Volume per atom of CaGeH2O4 (I-42d) as a function of pressure

Calculations with GPAW 26.7.0 at the PBEsol level are used to find the pressure at which CaGeH2O4 (I-42d) has a volume per atom of 10.047 Å³ ± 0.060 Å³. Calculations are available only at 0, 3, 6 and 9 GPa.

Run 1: 0 GPa, result 10.221 Å³. Value so far: too high. Physically, pressure lowers the volume per atom. The search therefore moves to 3 GPa, with the result 9.921 Å³. The target 10.047 Å³ is bracketed but not met. The results for 0 GPa and 3 GPa, two neighbouring settings, both miss the tolerance. 3 GPa is the closer of the two, with 9.921 Å³. A linear fit through both results meets 10.047 Å³ at about 1.7 GPa.